Search over the thickness of a film with (010) faces for HfWO4 (Cmmm), target density of states near the Fermi level 0.647 states/eV per atom, tolerance 0.004 states/eV per atom. Method r2SCAN, program VASP 6.6.1. The crystal structures were relaxed beforehand with PBEsol. Settings that can be run are limited to 3.5, 6.9, 10.4 and 13.9 Å.

Initial setting 13.9 Å. Result: 0.691 states/eV per atom. The starting setting was the end of the available range, and its value was too high. The search can move in one direction only. Next: 6.9 Å, giving 0.638 states/eV per atom. Bracket 6.9 Å to 13.9 Å. Intermediate run at 10.4 Å: 0.648 states/eV per atom. That meets the target 0.647 states/eV per atom within tolerance. Search stopped after three runs.